A crystal with a set formation energy among crystals that contain magnesium

This search looks for a formation energy of −1.4120 eV/atom, within 0.0800 eV/atom, among 11 crystals that contain magnesium, calculating one candidate at a time with HSE06 in VASP.

For guidance, the mean atomic mass of each candidate is given here.

| candidate | structure | mean atomic mass (u) |
|---|---|---|
| Mg5TeSe3S | Cm | 52 |
| Mg2InAgSe4 | I-42m | 73 |
| Mg6Se5S | C2/m | 48 |
| Mg2SiSnAs4 | I-4 | 62 |
| Mg5HgSe2S4 | P3m1 | 51 |
| MgAs3P | Pc | 56 |
| LuMgNO | P4/mmm | 57 |
| Mg4VO5 | I4/m | 23 |
| MgHgPb2As4 | I-4 | 117 |
| MgS | zinc blende | 28 |
| MgZn3Se4 | Cm | 67 |

For crystals that contain magnesium, earlier results show mean atomic mass and formation energy mostly rising together. A higher mean atomic mass therefore points to a higher formation energy.

First calculated is MgAs3P: −0.3057 eV/atom. This is too high, so the next candidate has a lower mean atomic mass: Mg4VO5, at 23 u. It gives −2.7774 eV/atom. Drawing a straight line through the two latest points gives a mean atomic mass near 41 u, so Mg6Se5S (48 u) is next. It gives −1.4257 eV/atom. This crystal fits the target, and no further candidates are needed.